# Uniaxial strain along x and the energy above the undeformed crystal of GaAs (zinc blende)

The task is to find the uniaxial strain along x that brings the energy above the undeformed crystal of GaAs (zinc blende) to 5.7 meV/atom. A deviation of up to 0.6 meV/atom is accepted. We use PBEsol in the unnamed plane-wave code. Only the settings -3.91, -2.65, -1.97 and -0.48 % are available for runs.

We start at -0.48 %. The result is 0.2 meV/atom.

The value so far is too low. It is known that the energy rises as the crystal is deformed further. The next run therefore used -1.97 % and gave 3.1 meV/atom.

The step helped but was too small. Going on to -2.65 % gives 5.6 meV/atom.

The result lies within the tolerance. No further runs are needed.

The table below lists all runs in the order they were made.

| strain (%) | energy above the undeformed crystal (meV/atom) |
|---|---|
| -0.48 | 0.2 |
| -1.97 | 3.1 |
| -2.65 | 5.6 |